# The band gap of crystals of space group R-3m and the search for a wanted value

The target is a band gap of 1.73 eV, with a tolerance of 0.30 eV, and the candidates are 11 crystals of space group R-3m. Their band gap is calculated one by one with G0W0@PBE in VASP 6.6.1. The geometries were taken from an earlier relaxation with PBE.

Each candidate's mean atomic mass is known from the outset and is listed below.

| candidate | mean atomic mass (u) |
|---|---|
| BaMgS2 | 56.44 |
| AgHF2 | 36.72 |
| CaMgS2 | 32.13 |
| Sr2SeO | 67.55 |
| SrMgS2 | 44.01 |
| Rb2O | 62.31 |
| InCo3SnS2 | 67.78 |
| CsNaF2 | 48.47 |
| KBiTe2 | 125.82 |
| LiBiO2 | 61.98 |
| CsNaCl2 | 56.70 |

The choice was guided by a trend seen in earlier results for crystals of space group R-3m, namely that a higher mean atomic mass mostly comes with a smaller band gap.

As a starting point, CsNaF2 is calculated, giving a band gap of 8.62 eV.

As this is above the target, the next candidate is InCo3SnS2, whose mean atomic mass of 67.78 u is higher. Its calculation yields 0.52 eV.

The last two results define a straight line that reaches the target at a mean atomic mass of about 64.90 u. Of the candidates not yet calculated, Rb2O (62.31 u) is closest, and its result is 0.47 eV.

For Rb2O, the value moved away from the target rather than towards it. The mean atomic mass therefore does not determine the outcome on its own, and the search goes on. Since the result lies below the target, the next candidate should have a lower mean atomic mass. This is BaMgS2, with 56.44 u, and its calculation gives 3.18 eV.

A linear estimate from the two most recent results places the target near a mean atomic mass of 59.58 u. Among the crystals left, LiBiO2, with 61.98 u, is closest and yields 1.76 eV.

The result agrees with the target of 1.73 eV within the tolerance, and the search among the crystals ends here.